Calculations with LDA in CP2K 2026.2, done one candidate at a time, were used to find which of 11 crystals that contain silicon has a minimum direct gap of 1.38 eV, within 0.08 eV.

The table lists the candidates and their mean atomic mass, which is known in advance.

```
candidate           mean atomic mass (u)
SiGe4 (C2/m)                        63.7
Mg2TiSiO6 (R3)                      22.1
CdSiN2 (Pna2_1)                     42.1
Si4Ge (I-4m2)                       37.0
CdAg2SiTe4 (I-42m)                 108.3
SiSn (R3m)                          73.4
ZrSiC2 (P3m1)                       35.8
Si5Ge (Cmc2_1)                      35.5
Si3C5 (P-43m)                       18.0
Si2GeSn (Pmm2)                      61.9
Si5Sn2Pb (P-42m)                    73.1
```

The choice is guided by earlier results for crystals that contain silicon, where a higher mean atomic mass mostly came with a smaller minimum direct gap.

1. The calculated minimum direct gap of ZrSiC2, the first candidate, is 0.64 eV.
2. The result is too low. Si3C5, whose mean atomic mass is 18.0 u and so lower, gives 1.41 eV.

This crystal meets the target within the tolerance. Total: two runs.